Find the biaxial strain in the (001) plane at which ZnAl2O4 (spinel) has a minimum direct gap of 3.68 eV, within 0.02 eV. The runs use revPBE in GPAW. The geometries come from an earlier relaxation with another method, PBE. Only the settings -3, -1.5, 0, +1.5 and +3 % can be used for runs.

A first run at 0 % yields 3.90 eV. One run above the target fixes no direction, so a second is made at +3 %, giving 3.69 eV. This matches 3.68 eV within the tolerance, which ends the search.